Screening crystals that contain niobium for a target bulk modulus

Which of 11 crystals that contain niobium has a bulk modulus of 145.81 GPa, within 5.00 GPa? To answer this, the bulk modulus of one candidate after another is calculated with PET-OMat-S in UPET 0.3.1.

The volume per atom of each candidate is already known from earlier calculations and is listed in the table below.

```
candidate,volume per atom (Å³)
TiNbO4 (I4_1md),11.6
TaNb2W5C6 (Pm),11.8
Hf3Ti2NbN6 (Amm2),10.9
NbFeSb (half-Heusler),17.7
NbSi3C4 (P3m1),11.5
Nb6CN2 (P-31m),14.0
NbAlCoNi (Pmmm),13.4
ZrNb2MoN4 (P2/m),11.2
Nb2W2C3 (I4/mmm),12.2
Nb3W (P4/mmm),17.6
Ta2Nb2CrN5 (P-6m2),10.6
```

Among crystals that contain niobium, a larger volume per atom has mostly gone together with a lower bulk modulus in earlier results, and the search uses this as a guide.

We begin with NbSi3C4, for which the calculation gives 195.10 GPa.

Since the last result is too high, Nb6CN2 is chosen next for its larger volume per atom of 14.0 Å³. The calculation gives 232.03 GPa.

The result for Nb6CN2 went in the opposite direction to what the rule of thumb suggests, so the volume per atom is not the whole story. We go on with the search. To bring the value down toward the target, we move to a larger volume per atom with NbFeSb, whose volume per atom is 17.7 Å³. Its result is 144.90 GPa.

This crystal is therefore the one that was looked for, and the search ends here.